## Looking through single layers that contain selenium for a target minimum direct gap

Finding which of the 15 single layers that contain selenium has a minimum direct gap of 2.39 eV, within 0.05 eV, meant calculating the candidates one after the other, which I did with r2SCAN+D3(BJ) in the unnamed code.

The table below lists the mean nearest-neighbour distance of each candidate, taken from earlier calculations.

<table>
<tr><th>candidate</th><th>mean nearest-neighbour distance (Å)</th></tr>
<tr><td>Sb4Se3S3</td><td>2.72</td></tr>
<tr><td>Th2SeS5</td><td>2.51</td></tr>
<tr><td>Sc4SeS5</td><td>2.48</td></tr>
<tr><td>Ga2SeS</td><td>2.36</td></tr>
<tr><td>In2Se3</td><td>2.59</td></tr>
<tr><td>W2Mo3Se7S3</td><td>2.47</td></tr>
<tr><td>AlIn3Se4</td><td>2.53</td></tr>
<tr><td>InSbSe3</td><td>2.76</td></tr>
<tr><td>ScSbTe2Se</td><td>2.85</td></tr>
<tr><td>GaIn2Se3</td><td>2.51</td></tr>
<tr><td>In4TeSeS2</td><td>2.58</td></tr>
<tr><td>Ga4Se3S</td><td>2.41</td></tr>
<tr><td>Ga2TeSe</td><td>2.50</td></tr>
<tr><td>GaInTeSe</td><td>2.63</td></tr>
<tr><td>Ga4In2SeS5</td><td>2.39</td></tr>
</table>

Among single layers that contain selenium, a larger mean nearest-neighbour distance has mostly gone with a smaller minimum direct gap in earlier results, which helped decide which candidate to try. My first choice was Th2SeS5, and its minimum direct gap turned out to be 2.48 eV. This was too high, which called for a larger mean nearest-neighbour distance. I chose AlIn3Se4 at 2.53 Å, and the result was 2.37 eV. That matches 2.39 eV, so this crystal is the one the search was after.